We want the strain along [111] under uniaxial stress at which BaSrTi2O6 (Fm-3m) has a volume per atom of 12.36 Å³, to within 0.02 Å³, and we find it with rigid-ion Morse calculations in LAMMPS. Runs are possible at -4.5, -3, -1.5 and 0 %, and at no other settings.

A first calculation at 0 % yields 12.46 Å³. Physics gives a clear hint here, since stretching a crystal usually gives it more volume. As the value so far is too high, the next step is -3 %, which yields 12.24 Å³. A straight line through the last two runs reaches the target at about -1.4 %. The nearest available setting is -1.5 %, which gives 12.35 Å³. This is close enough to the target of 12.36 Å³, and the search stops.